**Determination of the pressure at which LiYS2O8 (Amm2) reaches a specified density**

The aim is to determine the pressure for which LiYS2O8 (Amm2) attains a density of 4.002 g/cm³, within a tolerance of 0.030 g/cm³. The calculations are carried out in VASP with LDA. Calculations are available only at the following settings: 0, 5, 10 and 15 GPa.

Starting at 15 GPa, the value obtained is 4.057 g/cm³. So far the result is too high. It is known that pressure raises the density. The search therefore moves to 10 GPa, which yields 3.917 g/cm³. The target of 4.002 g/cm³ is not reached within the tolerance at any available setting. It falls between the values obtained at 10 GPa and 15 GPa, which are neighbours in the list of settings. The setting 15 GPa gives the nearest value, 4.057 g/cm³, and linear interpolation suggests about 13.0 GPa for the target.